# Al4SbAsN2 (P3m1): locating a target lattice parameter a as a function of pressure

This search addresses the pressure at which Al4SbAsN2 (P3m1) attains a lattice parameter a of 3.1276 Å (tolerance 0.0080 Å), using UPET at the PET-OMat-S level. The accessible settings were limited to 0, 5, 10, 15 and 20 GPa, and no intermediate values were considered.

The search is started at 0 GPa, where 3.1748 Å is obtained. 10 GPa was tried next, because the value so far was too high and pressure usually shortens the lattice parameters. It gave 3.0848 Å. From a straight line through the two most recent results, the target is expected at about 5.2 GPa. At 5 GPa, the nearest available setting, 3.1259 Å is obtained. This result is within the tolerance, so the search was concluded.

The following table gives all runs described above, in the sequence in which they were carried out.

```
pressure (GPa),a (Å)
0,3.1748
10,3.0848
5,3.1259
```